Here we search for a volume per atom of 13.318 Å³, within 0.500 Å³, among 13 crystals of four elements. Candidates are calculated one at a time with PBE in CP2K. Each candidate comes with a known mean atomic mass, shown in this table.

| candidate | structure | mean atomic mass (u) |
|---|---|---|
| ZrHf2NbSe8 | P-4m2 | 97.7 |
| SnPbB2O6 | R-3 | 44.4 |
| CoPdPt6Si8 | Pm | 97.5 |
| SrLi2Nb2O7 | I4/mmm | 33.3 |
| InCuSn2P4 | I-4 | 67.5 |
| Ba2NiWO6 | Fm-3m | 61.3 |
| Al2InBN4 | Cm | 29.5 |
| ZrHf3C2N2 | Pm | 84.8 |
| ZrAlMo4N6 | P-3m1 | 48.8 |
| Y2HfTiC8 | Pmmm | 41.7 |
| GeSnPb7C7 | P3m1 | 107.9 |
| PdPt3SiGe3 | Pm | 117.2 |
| VWSi3Ge | Amm2 | 65.3 |

Among crystals of four elements, earlier results show the volume per atom mostly rising with the mean atomic mass: a higher mean atomic mass usually means a larger volume per atom. This guides the search.

The first candidate is ZrAlMo4N6, and its volume per atom comes out as 10.250 Å³.

The result is below the target. We therefore pick a crystal with a higher mean atomic mass, InCuSn2P4 (67.5 u), and get 24.410 Å³.

A linear estimate gives a mean atomic mass of about 52.9 u for the target. The nearest remaining candidate is Ba2NiWO6 (61.3 u), which gives 13.588 Å³.

The result is within the tolerance, and this crystal is the one the search was after.